A search among crystals of space group P2_1 for a given maximum zone-centre phonon frequency without LO shift

The aim of this search is to find which of 15 crystals of space group P2_1 has a maximum zone-centre phonon frequency without LO shift of 297 cm⁻¹, within 20 cm⁻¹. The maximum zone-centre phonon frequency without LO shift is calculated for one candidate at a time with PET-OMat-S in UPET. Earlier calculations give the following values of the volume per atom for the candidates.

```
candidate  volume per atom (Å³)
Mn2AlSb                   15.60
TiMnSi2                   13.37
CoMoGe2                   14.35
NiMoSi2                   13.16
Pt2Sb2PCl                 21.24
PdPtSiGe                  16.51
Ni2Sb2PCl                 18.29
Co2SbAsS2                 15.59
AlGaInN3                  12.59
CoIrSi2                   12.32
HfNbO4                    11.52
Al2NiPt                   13.67
Mn2AlP                    12.16
Pt4Si3Ge                  15.75
Pd2Sb2PCl                 21.06
```

For crystals of space group P2_1, a larger volume per atom has mostly been accompanied by a lower maximum zone-centre phonon frequency without LO shift in earlier results. This relation is used to direct the search.

The search started from Co2SbAsS2, for which the calculated maximum zone-centre phonon frequency without LO shift is 365 cm⁻¹. Because the result is too high, a candidate with a larger volume per atom followed, namely Ni2Sb2PCl with 18.29 Å³. The calculated value is 318 cm⁻¹. Since the value exceeds the target, the next candidate was chosen with a larger volume per atom. This is Pd2Sb2PCl, at 21.06 Å³, and the result was 295 cm⁻¹. This crystal meets the requirement, and the search is accordingly closed.